## Formation energy across crystals that contain zinc

Using MACE-MPA-0 in MACE 0.3.16, candidates from 8 crystals that contain zinc are calculated one after the other until one has a formation energy within 0.050 eV/atom of -2.240 eV/atom. From earlier runs, the volume per atom of each candidate is as follows.

```
candidate,structure,volume per atom (Å³)
Mg5Zn3O8,R3m,9.909
Zn5PbTe5Se,P3m1,31.253
Mg5Zn3S8,R3m,17.492
Ti12Zn2TlSn,P-6m2,17.273
ZrZn4Bi2As2,P4/mmm,23.521
Y3Zn2Cu,P4/mmm,22.345
Zn6SnO7,Imm2,13.272
Mg5Zn3Se8,R3m,20.478
```

Guiding the choice: in earlier results for crystals that contain zinc, those with a larger volume per atom mostly had a higher formation energy.

A first calculation on Mg5Zn3Se8 returns -0.881 eV/atom. With the value too high, Mg5Zn3O8 comes next for its smaller volume per atom of 9.909 Å³, and it gives -2.260 eV/atom. That matches the target within tolerance, and the search ends with this crystal.